For Si (diamond), the aim is to find the biaxial strain in the (001) plane at which the band gap comes to 0.33 eV within 0.01 eV. Calculations with PBE, carried out in VASP, settle the matter. The search is confined to the settings -2.4, -1.6, -0.8 and 0 %, since these are the only ones at which a run can be made.

The search opens with a run at -0.8 %, which gives 0.52 eV. The value is above the target, and a single run leaves open which way to go. A further run is therefore made at 0 %, with the result 0.61 eV. Drawing a straight line through the last two points, one expects the target near -2.49 %. The run at -2.4 %, the nearest setting to this, yields 0.33 eV. That is close enough to 0.33 eV, so no further run is needed.